# Adjusting the biaxial strain in the (0001) plane to reach a set mean nearest-neighbour distance in CdSe (wurtzite)

We sought the biaxial strain in the (0001) plane at which the mean nearest-neighbour distance of CdSe (wurtzite) reaches 2.686 Å to within 0.002 Å, using PBE calculations in VASP 6.6.1. Runs are available at -2.4, -1.2, 0, +1.2 and +2.4 % and at no other settings.

At +1.2 %, the initial run gave a value of 2.695 Å. It is known that stretching a crystal usually moves its atoms apart. With the current value too high, the search moved to 0 %, where the result was 2.685 Å. The result is within the tolerance, and no further runs were needed. In total the search took two runs.